**Matching a target maximum zone-centre phonon frequency without LO shift across crystals of space group P-3m1 that contain selenium**

This search asks which of 13 crystals of space group P-3m1 that contain selenium has a maximum zone-centre phonon frequency without LO shift of 145.6 cm⁻¹, within 5.0 cm⁻¹. We calculate the maximum zone-centre phonon frequency without LO shift with PET-OMAD-S in UPET, one candidate at a time. Earlier calculations give the mean nearest-neighbour distance of each candidate, listed below.

```
candidate   mean nearest-neighbour distance (Å)
GePb2Se3                                 2.9231
SnPb2SeS2                                2.9333
Cd5PbSe6                                 2.8343
Ge6SeS5                                  2.6814
Cd6SeS5                                  2.7140
Cd3TeSe2                                 2.8525
Sr2TiNbSe6                               2.7219
Hg3Te2Se                                 2.9197
CdPb2SeS2                                2.8593
MgPb2Se3                                 2.8981
CdPb2Se3                                 2.9350
Sn3Te2Se                                 3.0612
CsAu3Se2                                 2.6525
```

The search draws on a trend from earlier results: crystals of space group P-3m1 that contain selenium with a larger mean nearest-neighbour distance mostly have a lower maximum zone-centre phonon frequency without LO shift. We start with Ge6SeS5, whose maximum zone-centre phonon frequency without LO shift comes out as 242.4 cm⁻¹. The result exceeds the target. We pick CdPb2SeS2, with a larger mean nearest-neighbour distance of 2.8593 Å, and obtain 225.0 cm⁻¹. Too high, so we choose Sn3Te2Se, whose mean nearest-neighbour distance is larger at 3.0612 Å. Its result is 135.7 cm⁻¹. That is too low, so the next candidate has a smaller mean nearest-neighbour distance: CdPb2Se3, at 2.9350 Å. It gives 143.1 cm⁻¹. With this result inside the tolerance, the search is complete.